A search over the strain along [001] under uniaxial stress for a target transverse strain of MgPbO2 (P4/nmm)

The task is to find the strain along [001] under uniaxial stress that brings the transverse strain of MgPbO2 (P4/nmm) to -0.03 %, within 0.01 %. Each run is a calculation with PET-OMAD-S in UPET 0.3.1. Calculations are available only at the following settings: -1.6, -0.8, +0.8 and +1.6 %.

We begin at -0.8 %. The result is 0.02 %. The current value is too high. We recall that a crystal that is stretched in one direction usually shrinks across it. This points to +1.6 % as the next setting, and the calculation gives -0.05 %. Drawing a straight line through the last two points, we expect the target near +0.91 %. The run at +0.8 %, the nearest setting, gives -0.02 %. That value falls within the tolerance, and the search stops here.

The table gives every run from the steps above. Rows follow the order of calculation.

```
strain (%)  transverse strain (%)
-0.8                         0.02
1.6                         -0.05
0.8                         -0.02
```